Candidates among crystals that contain gallium for a required minimum direct gap

Among 8 crystals that contain gallium, a crystal with a minimum direct gap of 1.4 eV (tolerance 0.1 eV) is sought. Candidates are calculated one after the other with PBEsol using ABINIT.

The following table gives the mean atomic mass, already known, for every candidate.

```json
[
  {"candidate": "YGa2InO6", "structure": "R32", "mean atomic mass (u)": 43.92},
  {"candidate": "GaAs", "structure": "zinc blende", "mean atomic mass (u)": 72.32},
  {"candidate": "GaAlN2", "structure": "Pmc2_1", "mean atomic mass (u)": 31.18},
  {"candidate": "GaAlSb2", "structure": "P3m1", "mean atomic mass (u)": 85.06},
  {"candidate": "ScGa2InO6", "structure": "Cm", "mean atomic mass (u)": 39.52},
  {"candidate": "YScGaN3", "structure": "I4mm", "mean atomic mass (u)": 40.93},
  {"candidate": "TaGaPb2N4", "structure": "P4mm", "mean atomic mass (u)": 90.14},
  {"candidate": "Ga5SbP4", "structure": "I-4", "mean atomic mass (u)": 59.43}
]
```

For crystals that contain gallium, a smaller minimum direct gap has mostly been found together with a higher mean atomic mass in earlier results, and candidates are chosen on this basis.

Starting with TaGaPb2N4, the result is 0.8 eV. The value falls short of the target. Next, GaAlSb2 is chosen for its lower mean atomic mass (85.06 u), and 0.2 eV is obtained. The result for GaAlSb2 moved away from the target, contrary to the rule of thumb, so the mean atomic mass is evidently not the only factor. The search is continued. Since the result is too low, a lower mean atomic mass is required. The candidate Ga5SbP4 (59.43 u) gives 1.3 eV. The crystal looked for is thus identified, its result matching the target of 1.4 eV.